**Finding the biaxial strain in the (0001) plane at which Al2AsP (P3m1) reaches a target mean nearest-neighbour distance**

We sought the biaxial strain in the (0001) plane at which the mean nearest-neighbour distance of Al2AsP (P3m1) reaches 2.4180 Å, within 0.0010 Å, using r2SCAN+D3(BJ) calculations in GPAW. Runs can be carried out only at 0, +1.2, +2.4 and +3.6 %, with no intermediate settings.

At 0 %, the initial run returns 2.3890 Å. It is known that stretching a crystal usually moves its atoms apart. As the value reached so far is too low, the search moves to the side this points to, where +2.4 % gives 2.4106 Å.

From a straight line through the last two points, the target should lie at roughly +3.2 %. The run at +3.6 %, the nearest setting available, yields 2.4178 Å. This agrees with the target of 2.4180 Å within the tolerance, and the search therefore ends here.